Among 11 crystals that contain antimony, one is sought whose minimum direct gap equals 0.76 eV within 0.03 eV. Each candidate is calculated in turn with LDA in SIESTA 5.4.2. For all candidates, the mean atomic mass is available in advance, as shown below.

| candidate | mean atomic mass (u) |
|---|---|
| InBi2SbS6 (R3m) | 84.69 |
| Nb2SbAsO8 (P1) | 42.54 |
| ZnSb (Pbca) | 93.57 |
| Al4SbAsP2 (Cm) | 45.82 |
| In2BSbAs2 (Imm2) | 85.34 |
| Al4Sb2AsP (P3m1) | 57.17 |
| LiZnSb (P6_3mc) | 64.69 |
| AuMo2SbO8 (P2) | 53.22 |
| AgSbSe2 (P3m1) | 96.89 |
| K2TaSbO6 (P4/mmm) | 47.69 |
| InAlSb2 (R3m) | 96.33 |

Among crystals that contain antimony, a higher mean atomic mass has mostly gone with a smaller minimum direct gap in earlier results, and the search makes use of this.

1. The first candidate is K2TaSbO6, whose minimum direct gap comes out as 1.06 eV.
2. This is too high, so the next candidate should have a higher mean atomic mass: Al4Sb2AsP, with 57.17 u. It gives 0.35 eV.
3. Drawing a straight line through the two most recent results points to a mean atomic mass near 51.70 u. Among the crystals left, AuMo2SbO8, at 53.22 u, is nearest, and its result is 0.78 eV.

That result is within the tolerance, so this is the crystal that was sought.